### Effective hole mass of Ga4In4Se5S3 (Pm) as a function of share of Ga replaced by Al

The task for Ga4In4Se5S3 (Pm) is to find the share of Ga replaced by Al that brings its effective hole mass to 0.24 mₑ, within 0.01 mₑ, using PBE+D3(BJ) calculations in VASP. Only 0, 25, 50, 75 and 100 % are available as settings for the runs.

First run at 75 %: 0.31 mₑ. The value lies above the target. Since one run cannot tell which direction helps, a second is made at 50 %, with 0.27 mₑ. Drawing a straight line through the two latest results puts the target at about 31 %, so 25 % is used as the nearest available setting. Result: 0.24 mₑ. Close enough to 0.24 mₑ. Done after three runs.